This report covers a search for the strain along [001] under uniaxial stress that gives KLaSn2O6 (P4/mmm) a volume per atom of 13.58 Å³ within 0.01 Å³, based on CHGNet 0.3.0+D3(BJ) calculations in the chgnet package. Runs can only be made at the following settings: -2, -1, 0, +1 and +2 %.

The initial calculation is made at +1 % and returns 13.69 Å³. Status: the value is too high. It is known that stretching a crystal usually gives it more volume. Setting −1 % lies on the side this indicates, and its result is 13.58 Å³. This agrees with the target within tolerance, which ends the search.